To find the strain along [001] under uniaxial stress that brings the uniaxial stress of Pd2TeSe3 (P2_1) to 0.516 GPa, within a tolerance of 0.060 GPa, a sequence of PBEsol calculations was run with VASP. It should be kept in mind that the available settings are limited to -1, -0.5, +0.5 and +1 %.

The first run, at −1 %, gives −0.688 GPa.
The result so far was too low, and since more stretching needs more tensile stress, the next run used +0.5 %, which gave 0.288 GPa.
The last two results, joined by a straight line, point to a setting of about +0.85 %. The nearest one, +1 %, gives 0.535 GPa.
The result is therefore close enough to the target, and the search concluded after three runs.

The following table gathers all of the runs just described, kept in their original sequence.

| strain (%) | uniaxial stress (GPa) |
|---|---|
| −1 | −0.688 |
| 0.5 | 0.288 |
| 1 | 0.535 |